The task is to find the biaxial strain in the (001) plane at which the mean nearest-neighbour distance of CuAuPd4Sn2 (Pmmm) reaches 2.6576 Å, to within 0.0050 Å. Calculations with LDA in SIESTA 5.4.2 are used to answer it. Calculations can only be run at the following settings: -4.5, -3, -1.5 and 0 %.

The initial run was made at 0 % and gave 2.7570 Å.

With the current result too high, the search moves to -1.5 %, because stretching a crystal usually moves its atoms apart. The new value is 2.7365 Å.

That was in the right direction but short of the target. Going further, to -4.5 %, gives 2.6555 Å.

That lies within tolerance, and no further runs are needed.